For GaAs (zinc blende), the share of As replaced by Sb is sought at which the maximum zone-centre vibration frequency equals 250 cm⁻¹ to within 2 cm⁻¹. The calculations use PBEsol in VASP. Runs can be carried out at the following settings only: 0, 25, 50, 75 and 100 %.

Starting at 100 %, the result is 220 cm⁻¹. The first value, obtained at the extreme setting, falls short of the target. Only one side is left open, and the next run, with 50 %, gives 240 cm⁻¹. A straight line through the last two runs reaches the target at about 25 %. The nearest setting available is 25 %, which gives 250 cm⁻¹. The target is 250 cm⁻¹, and this result falls within the tolerance. The search ends after three runs.